Finding the biaxial strain in the (001) plane that gives SiO2 (C2/c) a chosen band gap

The goal is a band gap of 9.61 eV for SiO2 (C2/c), with a tolerance of 0.01 eV. We vary the biaxial strain in the (001) plane and calculate each case with GLLB-SC in GPAW. The atomic positions and cell shapes had already been relaxed with PBEsol. The present calculations start from those structures. Runs can only be made at -4.5, -3, -1.5 and 0 %.

At 0 %, the starting point, the value comes out as 9.49 eV. The opening run, at one extreme of the settings, fell short of the target. Because of this, only settings on one side are left. We try −3 % next and obtain 9.69 eV. A linear estimate from the last two runs puts the target at about −1.8 %. The closest setting we can use is −1.5 %, and it gives 9.61 eV. This is within the tolerance of the target, so the search ends after three runs.